Among 11 films that contain silicon, we looked for a crystal with an electron affinity of 3.5 eV, within 0.1 eV. Each candidate was calculated separately with HSE06 in VASP. Before these calculations, the structures were relaxed with PBEsol.

We started from the band gap of the candidates, which earlier calculations had already provided, as given below.

```
candidate          crystal structure                              film  band gap (eV)
Th5Si5Se4O16(110)                  –           13 Å, Se at the surface          2.659
Si3F(111)                          –   9 Å, H-capped, F at the surface          1.583
Si2Ge3Sn(010)                     Cm                   8.1 Å, H-capped          1.830
ScAlSi2O7(001)                     –            9 Å, Sc at the surface          3.196
Si3Ge2(100)                     C2/m                   9.8 Å, H-capped          1.650
SiGe3H(010)                        –  13 Å, H-capped, H at the surface          1.064
Si6SeO11(10-11)                    –           14 Å, Se at the surface          2.511
SiGeSn(001)                     C2/m                  10.6 Å, H-capped          1.552
TiSiN2O(010)                      Cc                             5.8 Å          3.140
SiGe3Sn2(010)                     Cm                   8.4 Å, H-capped          1.678
Sc2Si2O7(110)                   C2/m                            15.2 Å          6.132
```

We used a trend seen in earlier results for films that contain silicon: a larger band gap mostly went with a smaller electron affinity.

We started with ScAlSi2O7(001), which gave 1.2 eV. The result was below the target, and we moved to a smaller band gap with SiGe3H(010) (1.064 eV), which gave 3.6 eV. This was the crystal in question, found after two runs.